The aim is to find, among 11 crystals of space group P-6m2, one with a density of 2.3 g/cm³ (tolerance 0.4 g/cm³). Candidates are calculated one by one using PBE in GPAW 26.7.0. The table below gives the known mean atomic mass for every candidate.

```
candidate  mean atomic mass (u)
CaAlSi                    31.72
Ni2TeSe                   80.99
Fe2BiP                    87.91
TaW4CN4                   98.43
Ba6NaSc                  111.49
ScV2IN2                   50.29
AlGaW4C2                 107.01
Rb6AsP                    77.34
TiNbAlC                   44.94
BaScGeH                   63.98
K2VCS                     34.64
```

For crystals of space group P-6m2, earlier results link a higher mean atomic mass to a higher density in most cases, so candidates were chosen with this in mind.

First candidate: Ba6NaSc, 3.5 g/cm³.

As the result exceeds the target, the next candidate has a lower mean atomic mass. AlGaW4C2 (107.01 u) yields 13.2 g/cm³.

The rule of thumb fails for AlGaW4C2: its result is further from the target than before. Mean atomic mass therefore cannot be the only factor, and the search continues. With the result too high, the next choice is K2VCS, which has a lower mean atomic mass (34.64 u). The calculation gives 2.5 g/cm³.

This crystal meets the target within the tolerance, and the search finished after three runs.